## Finding the biaxial strain in the (001) plane that gives HfC (rock salt) a wanted volume per atom

This section searches for the biaxial strain in the (001) plane that brings the volume per atom of HfC (rock salt) to 12.235 Å³, within 0.030 Å³. All runs use PBE in GPAW. Our runs are limited to the settings -3, -2, -1 and 0 %.

At 0 %, our first run yields 12.625 Å³. So far the result is too high. We know that stretching a crystal usually gives it more volume. This points to -2 %, which yields 12.225 Å³. The result falls within the tolerance, so no further run is needed. An interpolation between the runs gives about -1.95 % as the setting for exactly 12.235 Å³.